We want the minimum direct gap of ZnGeO3 (R-3) to equal 2.684 eV, within 0.006 eV. The setting we vary is the biaxial strain in the (11-20) plane. Each run is an LDA calculation in FLEUR. Keep in mind how the structures were prepared. They were relaxed earlier with r2SCAN. Keep in mind that only a few settings are available. They are -2.25, -1.5, -0.75 and 0 %.

Our starting point is -1.5 %. There the calculation gives 2.652 eV.

The result is below the target. We do not yet know the direction to move. We try -2.25 % and get 2.688 eV. The result is close enough to the target of 2.684 eV. We can stop the search now.